**Change in volume per atom across point defects in crystals that contain gold: search for a target value**

The task was to identify, among 9 point defects in crystals that contain gold, a crystal with a change in volume per atom of 0.80 % ± 0.04 %. I calculated candidates one by one using PBE in SIESTA. The distance to the site's neighbours of each candidate is known from earlier calculations and is listed below.

```
candidate  crystal structure                                               defect  mean distance to neighbours (Å)
Au5Sn                    R32                           Sb-doped, cell of 24 atoms                             3.00
LaAuSn                P6_3mc     25% Li, +1.2% biaxial strain in the (0001) plane                             3.11
AuBiO3                  Ama2                                              16.7% N                             2.00
Au                      Cmcm  6.25% Ag, +0.8% biaxial strain in the (11-20) plane                             2.96
CuAuSn2                 P3m1                                             16.7% In                             2.77
CuAu5Sn6               P-3m1                                             6.67% Pd                             2.83
La2AuPt                 Amm2                                               25% Sr                             3.18
Li3Au                  Fm-3m                           Pt-doped, cell of 32 atoms                             2.65
LuInAu2              Heusler                                               25% Sc                             2.94
```

Among point defects in crystals that contain gold, earlier results indicate that a larger distance to the site's neighbours usually comes with a larger change in volume per atom. This tells me which candidate to try.

I started with Au with 6.25% Ag and obtained 0.01 %. To bring the value up, I picked LaAuSn with 25% Li, with a larger distance to the site's neighbours (3.11 Å), and got 0.11 %. Since the value falls short of the target, I took La2AuPt with 25% Sr, whose distance to the site's neighbours is larger at 3.18 Å. The result was 0.79 %. With this result inside the tolerance, I have found the crystal, after three runs.